# Finding a crystal with a target electron affinity among films that contain oxygen

This section identifies a crystal among 15 films that contain oxygen whose electron affinity equals 2.79 eV within 0.10 eV. Each candidate is calculated in turn with HSE03 in the unnamed plane-wave code. A preceding relaxation with PBEsol provides the crystal structures used here. The table below gives the band gap of every candidate from earlier calculations.

| candidate | crystal structure | film | band gap (eV) |
|---|---|---|---|
| SiGeO4(010) | Cmmm | 15.3 Å | 3.81 |
| ZnCdO2(11-20) | P3m1 | 6.8 Å | 2.07 |
| HfO2(100) | P4_2/nmc | 5.4 Å | 3.69 |
| Y2Hf2O7(010) | C2/m | 9.4 Å | 4.76 |
| KLaTi2O6(100) | I-42m | 5.5 Å | 4.49 |
| Li10V3Al5Co2O20(100) | – | 10 Å, Co at the surface | 0.38 |
| Sc2TiSiO7(010) | Cm | 13.0 Å | 5.37 |
| ScZnGaO4(11-20) | R3m | 8.2 Å | 3.94 |
| TaAlO4(001) | C2/m | 18.4 Å | 5.19 |
| ZrTiO4(100) | Pmn2_1 | 5.8 Å | 5.53 |
| ZrSeO(001) | P2_13 | 8.7 Å | 2.13 |
| Y2Si2O7(110) | C2/m | 10.7 Å | 5.57 |
| TiO2(110) | – | 10 Å, O at the surface | 2.65 |
| Zn2CuGeO4(110) | – | 8 Å, Ge at the surface | 2.34 |
| MgCdO2(10-10) | R-3m | 5.4 Å | 1.34 |

The choice of candidates follows a trend seen in earlier results for films that contain oxygen. In these, a larger band gap usually comes with a smaller electron affinity. Sc2TiSiO7(010) comes first, with a calculated electron affinity of 1.82 eV. Since the result is too low, the next candidate has a smaller band gap. ScZnGaO4(11-20) (3.94 eV) gives 2.81 eV. The value matches the target of 2.79 eV within the tolerance, so this crystal ends the search after two runs.